# Finding a crystal with a chosen substitution energy among cadmium-doped crystals

Among 13 cadmium-doped crystals, one with a substitution energy of 2.8 eV (tolerance 0.1 eV) is sought. Candidates are calculated one after the other with MACE-MPA-0+D3(BJ) in MACE. The table below gives the distance to the site's neighbours of the candidates, as obtained in earlier calculations.

```
candidate   crystal structure                                                              defect  mean distance to neighbours (Å)
AlGaIn2O6                  Cm                                          Cd-doped, cell of 30 atoms                           2.1748
GaAlAs2                  P3m1                                          Cd-doped, cell of 48 atoms                           2.5866
GaInAs2                   R3m                                          Cd-doped, cell of 28 atoms                           2.6056
MgZn3Se2S2               P3m1                                          Cd-doped, cell of 32 atoms                           2.5916
GaIn3O6                    R3                                          Cd-doped, cell of 40 atoms                           2.2768
Al2AsP                   P3m1                                          Cd-doped, cell of 36 atoms                           2.6120
AlGa3As2P2                 Cm                                          Cd-doped, cell of 32 atoms                           2.5494
InCuSe2                 I-42d                                          Cd-doped, cell of 32 atoms                           2.6359
Na2S                     Pnma                                          Cd-doped, cell of 24 atoms                           2.7313
AlGaO3                   C2/m                                          Cd-doped, cell of 30 atoms                           2.2417
Sc2GaInO6                  R3                                          Cd-doped, cell of 40 atoms                           2.2728
GaIn3Se3S                P3m1  Cd-doped, +3% biaxial strain in the (0001) plane, cell of 32 atoms                           2.6973
As2S3                  P2_1/c                                          Cd-doped, cell of 40 atoms                           2.5699
```

For cadmium-doped crystals, previous results indicate that the substitution energy is mostly lower where the distance to the site's neighbours is larger. This trend is used to choose candidates. For Cd-doped Sc2GaInO6, the first crystal calculated, the result is 3.2 eV. The result lies above the target. We therefore move to a larger distance to the site's neighbours and calculate Cd-doped GaIn3O6 (2.2768 Å), which yields 2.8 eV. This is the crystal that was looked for, so the search ends here.